### Screening crystals of four elements by effective hole mass

Which of the 11 crystals of four elements has an effective hole mass of 0.752 mₑ, within 0.050 mₑ, is found by calculating candidates in turn with HSE06 in the unnamed code.

Previous calculations provide the band gap of all candidates. They are collected in the following table.

\begin{tabular}{lr}
\hline
candidate & band gap (eV) \\
\hline
BaZrAl2O6 (R32) & 4.6 \\
SiGe2Sn3N8 (Cm) & 2.1 \\
LiYRhSb (F-43m) & 1.0 \\
AlIn2AsP2 (Cm) & 1.7 \\
Ga6SbAsP4 (C222) & 1.5 \\
Zn2Sn2SbP3 (C2) & 1.1 \\
Al6SbAsP4 (C222) & 1.8 \\
TaNbAg2O6 (R3) & 3.6 \\
ZrSnPb2O6 (Pmm2) & 3.9 \\
ScAlGa2O6 (C2/m) & 3.6 \\
ScInB2O6 (R-3) & 6.0 \\
\hline
\end{tabular}

Within crystals of four elements, earlier results show that candidates with a larger band gap mostly have a larger effective hole mass. The next candidate is chosen accordingly. First candidate: Ga6SbAsP4, with 0.191 mₑ. The last result is too low, so the next candidate has a larger band gap: TaNbAg2O6, with 3.6 eV. It gives 1.728 mₑ. Linear estimate: band gap about 2.3 eV. Nearest remaining candidate: SiGe2Sn3N8, 2.1 eV. Result: 0.753 mₑ. This is the crystal that was looked for. The search took three runs.